Which of 12 crystals that contain copper has an elastic constant C11 of 232.5 GPa, within 5.0 GPa? We calculate the elastic constant C11 one candidate at a time with EAM in LAMMPS 22 Jul 2025.

Earlier work has given us the volume per atom for all candidates, shown in the following table.

```
candidate          volume per atom (Å³)
CoCu3 (P6_3/mmc)                   11.8
Al2Cu3Ag3 (R-3m)                   15.4
Co9Cu5 (P3m1)                      11.4
NiCu3Pt (P3m1)                     13.0
Co3Ni3Cu2 (P-4m2)                  11.2
CoCu3 (I4/mmm)                     11.6
CoNi6Cu (P4/mmm)                   11.0
Al2Cu2Ag (R3m)                     15.0
AlCu8 (I4/mmm)                     12.0
Cu2AgPt (I4/mmm)                   13.5
Ti4NiCu5 (P4/mmm)                  14.1
CuAg (R-3m)                        14.9
```

Earlier results for crystals that contain copper show that those with a larger volume per atom mostly have a lower elastic constant C11. We use this to guide the choice.

1. Our first calculation is for Al2Cu2Ag, and it gives an elastic constant C11 of 174.1 GPa.
2. The value falls short, so we look for a smaller volume per atom. NiCu3Pt has 13.0 Å³ and gives 101.8 GPa.
3. With NiCu3Pt, the result went the wrong way, so the volume per atom clearly is not the whole story. We keep searching. With the result below the target, the next choice is CoNi6Cu, which has a smaller volume per atom of 11.0 Å³. Its result is 234.9 GPa.

This is close enough, so the search ends with this crystal after three runs.